# How to pick, from crystals that contain aluminium, a crystal with a chosen estimated Vickers hardness

Which of 12 crystals that contain aluminium has an estimated Vickers hardness of 8.86 GPa, within 0.30 GPa? We calculate the estimated Vickers hardness with PET-OMAD-S in UPET, one candidate at a time.

From earlier calculations, we already know the bulk modulus of each candidate. They are listed here.

```
candidate     structure  bulk modulus (GPa)
Al2BAs2P           Imm2                87.8
Al3BP4            P-43m                96.6
Al3GaSb2AsP          Pm                60.8
Al4SbP2N          P-4m2                88.9
Al2B4Sb2AsP3         Cm               101.5
AlGa3In8P12          P1                69.1
Al2GaIn3Sb6        P3m1                45.4
GaAl3N4              Pm               191.5
AlGaInAs3          P3m1                59.7
AlInP2              R3m                73.2
AlGaAsP              Pm                72.8
Al4GaIn2N7         Imm2               172.0
```

A useful pattern from earlier results: among crystals that contain aluminium, a higher bulk modulus mostly comes with a higher estimated Vickers hardness. We will use this as a guide.

To begin, we take Al2GaIn3Sb6, which gives 3.42 GPa. Too low. The next candidate should have a higher bulk modulus, so we take Al2B4Sb2AsP3, at 101.5 GPa, and get 9.06 GPa. This crystal matches the target closely enough, and the search is complete.